# Screening crystals that contain gallium for a required formation energy

We look among 11 crystals that contain gallium for one with a formation energy of -0.386 eV/atom, to within 0.070 eV/atom. Each candidate is calculated separately with PBE in SIESTA.

Each candidate's mean atomic mass is known beforehand and appears in the table below.

```
candidate             mean atomic mass (u)
GaAgSeS (I2_12_12_1)                  72.2
Ga2Pt (antifluorite)                 111.5
GaCuF4 (Cmmm)                         34.9
Ti4TaAlGa4 (C2/m)                     67.8
AlGa4SbP4 (Cm)                        55.2
Sc2AlGaIn2N6 (Cm)                     41.7
Nb2AlGa5 (Cmmm)                       70.2
AlGa3Sb4 (R3m)                        90.4
AlGaSbAs (R3m)                        73.3
AlGa2P3 (Cmc2_1)                      43.2
YAlGa2O6 (R3)                         35.1
```

We rely on a trend seen earlier for crystals that contain gallium: where the mean atomic mass is higher, the formation energy is mostly higher as well. This helps decide which candidate comes next.

First up is AlGa3Sb4, with a calculated formation energy of -0.173 eV/atom.

Too high. We move to a crystal with a lower mean atomic mass, namely AlGaSbAs (73.3 u), which gives -0.276 eV/atom.

The last two results, joined by a straight line, indicate a mean atomic mass of about 55.0 u. The next candidate is therefore AlGa4SbP4, whose mean atomic mass of 55.2 u is closest, and the calculation gives -0.380 eV/atom.

That meets the requirement, and this crystal is the one the search was after. The search took three runs.